A search through films with (001) faces that contain platinum for a given surface energy

Calculations with MEAM in LAMMPS 22 Jul 2025, one candidate at a time, are used to find which of 12 films with (001) faces that contain platinum has a surface energy of 1.35 J/m², allowing 0.05 J/m². Earlier calculations already provide the mean nearest-neighbour distance of each candidate, listed in the table below.

| candidate | crystal structure | film | mean nearest-neighbour distance (Å) |
|---|---|---|---|
| TiPt8(001) | I4/mmm | 7.9 Å | 2.725 |
| VPt2(001) | Immm | 4.2 Å | 2.659 |
| Ni3Pt(001) | C2/c | 3.7 Å | 2.457 |
| Cu4Pt(001) | Immm | 6.5 Å | 2.501 |
| Ni3Pt2(001) | C2/m | 12.6 Å | 2.514 |
| NiPt3(001) | C2/c | 4.4 Å | 2.638 |
| Pt(001) | fcc | 6.0 Å | 2.741 |
| PtMo(001) | Pmma | 14.7 Å | 2.721 |
| Ni2Pt(001) | Immm | 15.5 Å | 2.526 |
| Pt2Mo(001) | Immm | 12.5 Å | 2.706 |
| CoPt(001) | P2/m | 12.9 Å | 2.601 |
| Cu5Pt(001) | P2/m | 6.2 Å | 2.549 |

Earlier results for films with (001) faces that contain platinum offer a useful guide: among them, a larger mean nearest-neighbour distance mostly goes with a higher surface energy. That pattern shapes the choice of which candidate to try.

The search starts with VPt2(001), which gives 2.92 J/m². The value lies above the target. A smaller mean nearest-neighbour distance is needed, and Cu4Pt(001), with 2.501 Å, gives 1.36 J/m². This result is close enough to the target of 1.35 J/m², which makes this crystal the one sought.